Search over share of V replaced by Cr for a prescribed volume per atom in V (bcc)

Calculations with vdW-DF3-opt2 in Quantum ESPRESSO were used to find the share of V replaced by Cr that brings the volume per atom of V (bcc) to 13.1 Å³ within 0.1 Å³. Calculations are available only at 0, 25, 50, 75 and 100 %.

At 25 %, the first calculation yields 12.6 Å³.
The value is too low. To determine the direction of change, a second run at 0 % was made, which gives 13.1 Å³.
The result agrees with the target of 13.1 Å³ within the tolerance, so no further runs were made.